At which biaxial strain in the (0001) plane does the phonon-limited electron mobility at 300 K normal to the strained plane of SiC (P3m1) reach 912 cm²/(V s), within 7 cm²/(V s)? PBEsol calculations in Quantum ESPRESSO 7.5 answer this. The mobility also draws on other calculations: HSE06 bands from VASP, and GGA electron–phonon couplings from Quantum ESPRESSO. Calculations are available only at -1.5, -0.75, 0, +0.75 and +1.5 %.

Starting at 0 %, the value is 1006 cm²/(V s). Above the target, and with one run the way to go is unclear. The run at +1.5 % gives 913 cm²/(V s). That result meets the target of 912 cm²/(V s) within the tolerance. The search stops after two runs.